### Crystals that contain silicon: screening by mean nearest-neighbour distance

This record asks which of 11 crystals that contain silicon has a mean nearest-neighbour distance of 1.71 Å, to within 0.04 Å. The mean nearest-neighbour distance is calculated for one candidate at a time with HSE06 in VASP 6.6.1. Known values of mean atomic mass for all candidates:

```
candidate              mean atomic mass (u)
Hf3Si3N8 (C2)                         52.27
SiC (P-3m1)                           20.05
Si3N4 (P6_3/m)                        20.04
Si3SnO8 (P-4m2)                       27.58
CdSiSbAs (I2_12_12_1)                 84.29
Mg2SiGeO6 (C2/m)                      24.53
CoSi2 (fluorite)                      38.37
Ga2SiSe (I-42d)                       61.63
SiO2 (P2_1)                           20.03
CaAu2SiS4 (I222)                      73.79
NbSi2 (I4/mmm)                        49.69
```

Earlier results for crystals that contain silicon show that those with a higher mean atomic mass mostly have a larger mean nearest-neighbour distance, and this guided the choice of candidates. A first calculation for CoSi2 returns 2.29 Å. With the result too high, the next choice is SiO2, which has a lower mean atomic mass (20.03 u). The calculation gives 1.60 Å. On a linear estimate the target corresponds to a mean atomic mass of about 22.95 u. Among those left, Mg2SiGeO6 lies closest with 24.53 u. Its result is 1.87 Å. Draw a straight line through the last two results. It reaches the target near a mean atomic mass of 21.86 u. The closest remaining candidate is SiC (20.05 u), and it gives 1.82 Å. As the result exceeds the target, the next candidate has a lower mean atomic mass. Si3N4 (20.04 u) yields 1.73 Å. Si3N4 meets the target with 1.73 Å, after five runs.